For InP (zinc blende), which biaxial strain in the (001) plane gives a band gap of 1.940 eV? A result within 0.008 eV counts. We find out with PBEsol0 in PySCF 2.15.1. We did not relax the structures with the same method. That step was done with PBEsol. Keep the available settings in mind. They are -3, -1.5, 0, +1.5 and +3 %, and nothing in between.

First run: at +1.5 %, we get 1.749 eV. This is below the target. One point alone shows no direction, so we add a run at −1.5 %. It gives 1.963 eV. Between −1.5 % and +1.5 % the value crosses the target. We run at 0 % in that range and get 1.943 eV. That falls within the tolerance. We are done after three runs.